PBEsol calculations in the unnamed plane-wave code are used to find the strain along [001] under uniaxial stress at which Li2O (antifluorite) has a volume per atom of 8.05 Å³, to within 0.02 Å³. Calculations can be done at 0, +1.5, +3 and +4.5 % only.

Run 1 at 0 % yields 8.01 Å³.

Current value: too low. It is known that stretching a crystal usually gives it more volume. This points to +1.5 % as the next setting, and it gives 8.11 Å³.

Neither 0 % nor +1.5 % gives a result within the tolerance, although the target of 8.05 Å³ lies between them and no setting lies between the two. The nearer result comes from 0 %: 8.01 Å³. Interpolating linearly gives roughly +0.6 % for the setting that would hit the target.